Question: at which strain along [0001] under uniaxial stress does Si9Ge (R3m) reach a mean nearest-neighbour distance of 2.347 Å, to within 0.001 Å? The answer comes from PBEsol calculations run in VASP 6.6.1. The available runs cover -1.6, -0.8, 0, +0.8 and +1.6 %, and nothing in between or beyond.

A first calculation at +0.8 % comes out at 2.362 Å.

The value so far is too high. Since stretching a crystal usually moves its atoms apart, the next setting to try is 0 %, which gives 2.356 Å.

The direction was right, the distance not yet. The next run, at −0.8 %, gives 2.347 Å.

That result is within the tolerance, which ends the search.